The question here is what biaxial strain in the (11-20) plane brings the volume per atom of Mo2AlN (P6_3/mmc) to 12.87 Å³, to within 0.02 Å³. Calculations with r2SCAN in VASP answer it. The runs are limited to the following settings: -1, 0, +1 and +2 %.

Starting at 0 % gives 12.75 Å³.

The value so far is too low. Since stretching a crystal usually gives it more volume, the next run goes to +1 %, which gives 12.86 Å³. Good enough. The search ends here, after two runs in total.